I want the strain along [100] under uniaxial stress at which MgAl2Ga2CdO8 (Imm2) has a volume per atom of 10.879 Å³, to within 0.007 Å³. To find it, I run CHGNet 0.3.0 calculations in the chgnet package. For the calculations, I am limited to -2, -1, 0, +1 and +2 %.

I start at 0 %, which gives 10.861 Å³.

+2 % is the next setting I try, because the value is too low and stretching a crystal usually gives it more volume. It yields 10.924 Å³.

A linear estimate from the last two runs puts the target at about +0.6 %. I use the nearest setting, +1 %, and obtain 10.895 Å³.

No setting meets the tolerance. 0 % and +1 % are neighbours and bracket the target of 10.879 Å³, yet both miss it. I take +1 % as the closest, with 10.895 Å³, and note that linear interpolation puts the target at about +0.5 %.